**Finding the biaxial strain in the (111) plane that gives Si (diamond) a target in-plane stress**

For Si (diamond), I searched for the biaxial strain in the (111) plane that brings the in-plane stress to 3.91 GPa ± 0.40 GPa. All runs used PET-MAD-S 1.6 in UPET 0.3.1. The available settings are limited to -2, -1, +1 and +2 %, and I have no runs at any other value.

At -2 %, the first result was -4.20 GPa.

So far the result is too low. It is known that more stretching needs more tensile stress. On that basis I continued with -1 %, which gave -1.99 GPa.

From a straight line through the last two runs I expected the target near +1.7 %. The run at +2 %, the nearest setting, gave 3.86 GPa.

The result lies within the tolerance of the target, so no further runs are needed.